In this example we had 10 oxygen-doped crystals and wanted to find one with a change in volume per atom of 1.25 %, within 0.09 %. We calculated the change in volume per atom with PBEsol in Quantum ESPRESSO 7.5, one candidate at a time. For each candidate, the distance to the site's neighbours was available from earlier calculations, and we gathered these values into the table below.

```
candidate	crystal structure	defect	mean distance to neighbours (Å)
AlBN2	P-4m2	O-doped, cell of 32 atoms	1.9018
Ga3AsN2	P3m1	O-doped, cell of 24 atoms	2.0928
LaY2N3	P-3m1	O-doped, cell of 24 atoms	2.5309
YSc4N5	R-3m	O-doped, cell of 30 atoms	2.3370
CrB	Cmcm	O-doped, cell of 24 atoms	1.8709
VB2	P6/mmm	O-doped, cell of 24 atoms	1.6815
MgRh6P4	P-6m2	O-doped, cell of 33 atoms	2.5007
SrSnF4	R-3m	O-doped, cell of 24 atoms	2.3511
WMoN2	P6_3/mmc	O-doped, cell of 32 atoms	2.2284
GaN	wurtzite	O-doped, −0.75% biaxial strain in the (0001) plane, cell of 36 atoms	2.0105
```

Among oxygen-doped crystals, a larger distance to the site's neighbours had mostly gone together with a smaller change in volume per atom in earlier results. This pattern helped us decide which candidate to try.

The first candidate was O-doped MgRh6P4, and its change in volume per atom came out as -0.77 %. Too low. We moved to a crystal with a smaller distance to the site's neighbours and chose O-doped GaN, at 2.0105 Å. Its result was 0.75 %. We drew a straight line through the last two results. It reached the target at a distance to the site's neighbours of about 1.8492 Å, so we took O-doped CrB, the closest remaining candidate at 1.8709 Å. It gave 1.30 %. Since this matched the target of 1.25 % closely enough, we had found the crystal we wanted.